In-plane stress of MgZnAl4O8 (Cm) as a function of biaxial strain in the (001) plane

The aim of this series of runs is to find the biaxial strain in the (001) plane at which the in-plane stress of MgZnAl4O8 (Cm) reaches −3.837 GPa, within 0.400 GPa. Each run is a PBE calculation in VASP 6.6.1. Because runs are possible only at -1.5, -0.75, +0.75 and +1.5 %, any setting outside this list lies beyond what the data set can address.

A first calculation at +1.5 % returns 3.807 GPa. The result up to here was too high. Given that more stretching needs more tensile stress, the appropriate next setting was +0.75 %, and it gave 1.928 GPa. From a straight line through the previous two points, the target should lie at about −1.55 %. The run at −1.5 %, the closest setting available, returns −4.000 GPa. The result falls within the tolerance around the target −3.837 GPa, which ended the search after three runs.